**Selection among crystals that contain hydrogen by density**

Which of 12 crystals that contain hydrogen has a density of 4.265 g/cm³, within 0.100 g/cm³? The density is calculated with PBEsol+D3 in SIESTA 5.4.2, one candidate at a time. For all candidates the mean atomic mass is known in advance:

```
candidate            mean atomic mass (u)
KNaH2 (P4/mmm)                         16
BaGaSiH (P3m1)                         59
Ca4H3F5 (P-43m)                        22
SnH5CBr3N2 (Amm2)                      34
NaHO (R3m)                             13
CaGaSiH (P3m1)                         35
SnH5CIBr2N2 (Pm)                       38
CaHF (half-Heusler)                    20
KH (rock salt)                         20
K2HF (P4/mmm)                          25
K3ZnH5 (I4/mcm)                        21
SrGaSiH (P3m1)                         47
```

Among crystals that contain hydrogen, earlier results show a common trend: the higher the mean atomic mass, the higher the density, in most cases. This trend directs the search. The search begins with SnH5CIBr2N2, and the result is 3.536 g/cm³. The result is below the target. The next candidate should have a higher mean atomic mass, and SrGaSiH (mean atomic mass 47 u) gives 4.330 g/cm³. Its result lies within the tolerance, so this is the crystal that was looked for.